**Finding the share of Ga replaced by Tl at which Ga5In3C6 (Pm) reaches a target formation energy**

Question: at which share of Ga replaced by Tl does the formation energy of Ga5In3C6 (Pm) reach 1.275 eV/atom, within 0.030 eV/atom? Calculations with r2SCAN in VASP answer it. Runs are possible only at 0, 20, 60, 80 and 100 %.

We start at 80 % and get 1.174 eV/atom.

The value is too low. To learn which way it moves, we run at 60 % as well and obtain 1.074 eV/atom.

The result moves further from the target, so we switch to the other side and run at 100 %. It yields 1.271 eV/atom.

With this result inside the tolerance, the search ends. It takes three runs in all.

All runs described above appear here in the order of their execution.

```
share replaced (%)  formation energy (eV/atom)
80                                       1.174
60                                       1.074
100                                      1.271
```